Finding the biaxial strain in the (100) plane that gives Mg3BN3 (P4/mmm) a desired mean nearest-neighbour distance

To find out which biaxial strain in the (100) plane gives Mg3BN3 (P4/mmm) a mean nearest-neighbour distance of 1.7725 Å, within 0.0010 Å, we carry out a series of SOGGA11 calculations in VASP 6.6.1. Calculations are available only at the following settings: -0.75, 0, +0.75 and +1.5 %.

Starting at 0 %, the result is 1.7576 Å. With the result too low, we can rely on a simple physical fact: stretching a crystal usually moves its atoms apart. The setting that this suggests next is +0.75 %, and it gives 1.7648 Å. From a linear estimate based on the last two runs, the target should be reached near +1.55 %. The closest setting we can use is +1.5 %, and it yields 1.7723 Å. This is close enough to 1.7725 Å to end the search, which took three runs in total.